# SrF2 (fluorite): setting the band gap by changing the pressure

This search looks for the pressure at which the band gap of SrF2 (fluorite) comes to 6.905 eV, within 0.030 eV. Each run uses PBE in CP2K 2026.2. Only the values 0, 2, 4, 6 and 8 GPa can be sampled in the calculations.

A first run at 0 GPa yields 6.676 eV. Run one used the outermost setting, and the value came out too low. The remaining settings are all on one side. The search moved to 2 GPa. This run gave 6.843 eV. The last change helped but fell short. At 4 GPa, further along, the result is 6.994 eV. None of the available settings fits. The target of 6.905 eV lies between the results of the neighbouring settings 2 GPa and 4 GPa. Neither is close enough. The best is 2 GPa, which gives 6.843 eV. By a straight line, the target would be reached at about 2.8 GPa.

The following table gives all runs above, in the sequence in which they were made.

```
pressure (GPa)	band gap (eV)
0	6.676
2	6.843
4	6.994
```